I searched 11 crystals that contain aluminium for an estimated Vickers hardness of 6.85 GPa, allowing 0.10 GPa. The calculations were made with PET-OMat-S in UPET 0.3.1, one candidate after another. From earlier calculations, the bulk modulus of every candidate is already known. The values are as follows.

| candidate | structure | bulk modulus (GPa) |
|---|---|---|
| AlIn2P3 | I-4m2 | 66.05 |
| AlBSb2 | P-4m2 | 67.45 |
| Al5InSb4As2 | Cm | 50.92 |
| AlGaIn2Sb4 | R3m | 41.60 |
| Al3InP2N2 | Pm | 107.75 |
| AlIn7Sb2P6 | Pm | 51.82 |
| Al6Sb3As2P | P3m1 | 57.19 |
| Al2GaAs2P | Cm | 69.31 |
| Al2Ga3InP6 | P-4m2 | 74.51 |
| Al4Sb3As | P3m1 | 51.36 |
| Al6SbP5 | P3m1 | 73.30 |

The search was guided by a trend seen in earlier results for crystals that contain aluminium, namely that a higher bulk modulus mostly comes with a higher estimated Vickers hardness. I began with AlIn7Sb2P6, whose estimated Vickers hardness came out as 4.10 GPa. Since this falls short of the target, I turned to a crystal with a higher bulk modulus, namely Al2Ga3InP6 (74.51 GPa), and obtained 6.79 GPa. That result identifies the crystal I was looking for, and no further candidates were examined.